**The ionisation energy of films that contain aluminium and how to select by it**

Using HSE06 calculations in VASP, one crystal at a time, we look among 8 films that contain aluminium for an ionisation energy of 6.491 eV, within 0.050 eV. We start from structures that had already been relaxed with PBE.

From earlier calculations we have the band gap for each candidate. These values are shown below.

| candidate | crystal structure | film | band gap (eV) |
|---|---|---|---|
| Al5As4P(11-20) | R3m | 6.0 Å | 0.960 |
| Al2CO(010) | Ima2 | 7.8 Å | 1.498 |
| AlInBiSb(11-20) | R3m | 9.2 Å | 1.139 |
| AlInP2(11-20) | R3m | 8.1 Å | 2.177 |
| AlIn2SbAs2(11-20) | P3m1 | 8.7 Å | 1.589 |
| MgAl2N2(11-20) | R-3m | 9.1 Å | 1.487 |
| AlAs(110) | zinc blende | 16.2 Å | 1.727 |
| Al4GaP5(100) | I-4m2 | 3.9 Å | 3.015 |

Earlier results give a useful hint here. For films that contain aluminium, a larger band gap mostly goes together with a higher ionisation energy, so we can use the band gap of each candidate to guide the choice.

For AlIn2SbAs2(11-20), our first candidate, the result is 5.328 eV.

That falls short, so we pick a candidate with a larger band gap, namely Al4GaP5(100) (3.015 eV), which yields 6.484 eV.

The result meets the condition, so this is the crystal sought, found after two runs.